The question here is which strain along [100] under uniaxial stress brings the density of GeSnO4 (Pmn2_1) to 6.544 g/cm³ within 0.007 g/cm³. It is answered with rigid-ion Morse calculations in LAMMPS 22 Jul 2025. The choice is limited to 0, +1.5, +3 and +4.5 %, because runs were possible only at these settings.

The search begins at 0 %, and the result there is 6.642 g/cm³. Up to this point the value was too high. It is known that stretching a crystal usually lowers its density, so the search moved to +3 % and obtained 6.549 g/cm³. The result lies close enough to 6.544 g/cm³ to count as a match, and the search stopped here.